We look for a crystal with an effective electron mass of 0.35 mₑ, give or take 0.06 mₑ, among 13 crystals of two elements. The calculations use GLLB-SC in GPAW 26.7.0 and are done for one candidate at a time. The atomic positions and cell shapes come from an earlier relaxation with HSE06+D3.

Before the search, we gather the minimum direct gap of each candidate from earlier calculations into a table.

| candidate | structure | minimum direct gap (eV) |
|---|---|---|
| HfSe2 | CdI2 type | 2.22 |
| GaSe | P-6m2 | 1.84 |
| SnO | Cmce | 2.97 |
| Te2C | P4_2/mnm | 2.36 |
| Se2C | P4_2/mnm | 3.74 |
| CS2 | rutile | 4.78 |
| HfS3 | P2_1/m | 2.08 |
| PtS2 | CdI2 type | 1.33 |
| CS2 | P4_2/mnm | 4.78 |
| SO2 | Aea2 | 5.35 |
| TiS3 | P2_1/m | 0.72 |
| Se2C | rutile | 3.74 |
| MoS2 | P6_3/mmc | 2.15 |

Earlier calculations on crystals of two elements show that the effective electron mass mostly increases with the minimum direct gap. This rule, which we apply only to crystals of two elements, guides the choice.

1. For the first candidate, Te2C, we obtain an effective electron mass of 0.86 mₑ.
2. The result is above the target. The next candidate should have a smaller minimum direct gap, so we take PtS2 (1.33 eV) and obtain 0.32 mₑ.

This is within the tolerance: PtS2 gives 0.32 mₑ, and we stop after two runs.